In this example we want to find the pressure at which the product of resistivity and mean free path of MgAuSn (half-Heusler) comes to 11.662 ×10⁻¹⁶ Ω m², within 0.050 ×10⁻¹⁶ Ω m². We answer this with calculations using PBE in VASP. Only 0, 1.5, 3, 4.5 and 6 GPa are available as settings for the runs, and any answer must be chosen from among them.

At 1.5 GPa, the starting point of the search, the result is 12.379 ×10⁻¹⁶ Ω m². That lies above the target, and one run alone cannot tell us the direction. A second run at 4.5 GPa gives 11.880 ×10⁻¹⁶ Ω m².

A linear estimate from the last two runs points to roughly 5.8 GPa. The nearest setting we can use is 6 GPa, which gives 11.696 ×10⁻¹⁶ Ω m². This is close enough to 11.662 ×10⁻¹⁶ Ω m² to count as a match, so no further runs are needed. In total we made three runs.

For reference, here are all of these runs again, in the order they were made.

| pressure (GPa) | resistivity × mean free path (×10⁻¹⁶ Ω m²) |
|---|---|
| 1.5 | 12.379 |
| 4.5 | 11.880 |
| 6 | 11.696 |